### Biaxial strain in the (110) plane needed for a given volume per atom in La2NiO4 (I4/mmm)

This search looks for the biaxial strain in the (110) plane at which the volume per atom of La2NiO4 (I4/mmm) comes to 13.87 Å³, to within 0.03 Å³. PET-OMat-S calculations, run in UPET 0.3.1. The grid of settings is fixed at -2.4, -1.2, 0, +1.2 and +2.4 %, so every run has to use one of these.

The first calculation, at 0 %, returns 13.71 Å³. Current result: too low. Because stretching a crystal usually gives it more volume, +1.2 % is the setting to try next. The run gives 13.87 Å³. This is within tolerance of the target, so the search ends.